### Finding the biaxial strain in the (001) plane that gives Ta6CN2 (C2/m) a chosen strain normal to the plane

The aim is to set the biaxial strain in the (001) plane so that Ta6CN2 (C2/m) reaches a strain normal to the plane of -1.29 %, to within 0.20 %. Calculations with PBEsol in CP2K are used for this. The available settings are -2.4, -1.2, +1.2 and +2.4 %. No others can be run.

To begin, we take -1.2 %. This yields 1.25 %.

The current value is too high. It is known that a crystal that is stretched in a plane usually gets thinner across it. This points towards +2.4 %, which gives -2.50 %.

From the last two runs, a linear estimate gives roughly +1.2 %. The closest setting we can use is +1.2 %. There the value is -1.26 %.

The result falls within the tolerance. No further runs are needed.